The question addressed is which of 8 crystals of space group R-3m that contain palladium reaches a Fermi velocity of 4.950 ×10⁵ m/s, within 0.080 ×10⁵ m/s. The Fermi velocity is obtained candidate by candidate from PBE calculations in GPAW.

The candidates and their mean nearest-neighbour distance, as known from earlier calculations, are given in the table below.

```
candidate  mean nearest-neighbour distance (Å)
PdPt                                      2.79
MnPd                                      2.70
NiPd                                      2.63
CoPd                                      2.65
CoPdSe2                                   2.38
FePd                                      2.68
TiPd                                      2.77
AuPd                                      2.86
```

Among crystals of space group R-3m that contain palladium, a larger mean nearest-neighbour distance has in earlier results mostly gone with a higher Fermi velocity, and the selection is guided accordingly.

For CoPdSe2, the first candidate, the Fermi velocity comes out as 2.401 ×10⁵ m/s. This is too low, so a crystal with a larger mean nearest-neighbour distance is taken next. The choice is PdPt, with a mean nearest-neighbour distance of 2.79 Å, and it gives 3.305 ×10⁵ m/s. Since the result is too low, the search moves to a larger mean nearest-neighbour distance. The candidate AuPd, whose mean nearest-neighbour distance is 2.86 Å, gives 4.966 ×10⁵ m/s. Accordingly, this is the crystal sought, and the search is concluded.